Among 8 crystals that contain cadmium, a crystal with a Young's modulus of 122.14 GPa is sought, with a tolerance of 0.90 GPa. Each candidate is calculated in turn, using PBE in VASP 6.6.1. The volume per atom of each candidate is known from earlier calculations. The following table lists these values.

| candidate | structure | volume per atom (Å³) |
|---|---|---|
| ZnCdHgS3 | Cm | 24.22 |
| CdHg3Se4 | P-43m | 30.58 |
| BaCd3S4 | Pm-3m | 24.74 |
| Mg2Cd2Te3Se | R3m | 33.58 |
| Ga2CdSe4 | I-4 | 27.01 |
| ZnCdTe2 | Pmc2_1 | 32.76 |
| Cd3Br4F2 | I4/mmm | 31.57 |
| TaCd3 | Cu3Au type | 19.86 |

Among crystals that contain cadmium, a larger volume per atom mostly goes with a lower Young's modulus, as earlier results show. The search uses this to choose the next candidate.

The first candidate is Cd3Br4F2. Its Young's modulus comes out as 24.48 GPa.

A result that is too low calls for a smaller volume per atom. The candidate TaCd3 has 19.86 Å³. It yields 122.53 GPa.

This value is within the tolerance. The search thus ends after two runs with this crystal.